Setting the uniaxial stress of Sc3AlN4 (R-3m) by adjusting the strain along [11-20] under uniaxial stress

The task is to find the strain along [11-20] under uniaxial stress at which Sc3AlN4 (R-3m) has a uniaxial stress of -3.9 GPa, to within 0.8 GPa. The uniaxial stress is calculated with PET-OMAD-S in UPET 0.3.1. Runs are possible at -2, -1, +1 and +2 % and at no other setting.

We start at +1 %. The result is 3.7 GPa. It is known that more stretching needs more tensile stress. Since the value so far is too high, this points the search toward -1 %, and that setting gives -3.9 GPa. That result is close enough to -3.9 GPa, and the search stops after two runs.